Here I determine the biaxial strain in the (0001) plane at which Na3I2Cl (P-3m1) reaches a minimum direct gap of 3.48 eV, within 0.01 eV, by calculation with PBE+D3 in GPAW. Only the following settings can be computed: -1.5, 0, +1.5 and +3 %.

I start at 0 %, which gives 3.43 eV. The result falls short of the target. I do not yet know the direction, so I try -1.5 % next, giving 3.37 eV. I draw a straight line through the last two results. It meets the target near +1.2 %, so I run at +1.5 %, the closest setting, and get 3.48 eV. I am now within the tolerance of the target and stop after three runs.